This section searches 11 titanium-doped crystals for a maximum gap near the Fermi level of 3.56 eV, with a tolerance of 0.10 eV. The maximum gap near the Fermi level is calculated for each candidate in turn, with PBE in Quantum ESPRESSO.

For each candidate, the change in volume per atom is already known from earlier calculations:

| candidate | crystal structure | defect | change in volume (%) |
|---|---|---|---|
| CrCuGe2O6 | R3 | Ti-doped, cell of 40 atoms | 1.17 |
| VAl3O6 | R3 | Ti-doped, cell of 40 atoms | 0.37 |
| YAl2N3 | P-3m1 | Ti-doped, cell of 24 atoms | 0.27 |
| ZrHfO4 | Cmmm | Ti-doped, cell of 24 atoms | -2.10 |
| ScAlCl6 | R-3 | Ti-doped, cell of 32 atoms | 1.16 |
| Zr3HfO8 | P-42m | Ti-doped, cell of 24 atoms | -2.41 |
| Sc2GaInN4 | I4/mmm | Ti-doped, cell of 32 atoms | 1.03 |
| HfO2 | P4_2/nmc | Ti-doped, cell of 24 atoms | -2.08 |
| TaInSi2O8 | I-4m2 | Ti-doped, cell of 48 atoms | -0.97 |
| InHF2 | P4/mmm | Ti-doped, cell of 32 atoms | 1.60 |
| ScInN2 | R-3m | Ti-doped, cell of 32 atoms | -1.42 |

For titanium-doped crystals, earlier results suggest that the maximum gap near the Fermi level is mostly smaller where the change in volume per atom is larger. The choice of candidates follows this trend. The search starts with Ti-doped CrCuGe2O6, whose maximum gap near the Fermi level comes out as 0.35 eV. To bring the value up, a crystal with a smaller change in volume per atom is chosen: Ti-doped Zr3HfO8, at -2.41 %. It gives 3.48 eV. That matches the target of 3.56 eV, and the search stops with this crystal.